For NaNbH3O (P-1), we want the pressure at which its density equals 3.87 g/cm³ within 0.04 g/cm³. Runs with PET-MAD-S 1.6 in UPET settle this. Calculations were possible only at 0, 3, 6 and 9 GPa.

The search begins at 9 GPa, with a result of 4.03 g/cm³.

The value so far is too high. Since pressure raises the density, the next setting should lie on the side that corrects this, so we try 6 GPa, which gives 3.88 g/cm³. This run, at 6 GPa, gives 3.88 g/cm³ and meets the target, so we stop after two runs.